Among 10 crystals that contain zinc, we searched for one with an effective hole mass of 2.01 mₑ to within 0.07 mₑ. Each candidate was calculated in turn with PBEsol as implemented in SIESTA 5.4.2. The calculations used structures that had previously been relaxed with r2SCAN.

For each candidate, the band gap has been calculated previously. The values are collected below.

| candidate | band gap (eV) |
|---|---|
| Zn2Si2SbAsP2 (P1) | 0.82 |
| Mg4Zn3O7 (C2/m) | 2.31 |
| Zn2Ge2SbAsP2 (P1) | 0.50 |
| Mg5ZnO6 (P31m) | 2.94 |
| Mg4ZnO5 (C2/m) | 3.56 |
| ZnCd4Se2S3 (R3m) | 0.63 |
| Mg3Zn2O5 (R-3m) | 2.92 |
| ZnSiO3 (R3c) | 3.88 |
| Mg5Zn2O7 (C2/m) | 3.04 |
| MgZn3O4 (Cm) | 1.33 |

For crystals that contain zinc, earlier results indicate that the effective hole mass is mostly larger where the band gap is larger. The choice of candidates follows this trend.

1. The first candidate was Zn2Si2SbAsP2, with an effective hole mass of 0.18 mₑ.
2. The last result fell short of the target. We therefore moved to a larger band gap and calculated ZnSiO3 (3.88 eV), obtaining 2.05 mₑ.

It is therefore the crystal that was looked for. The search required two runs.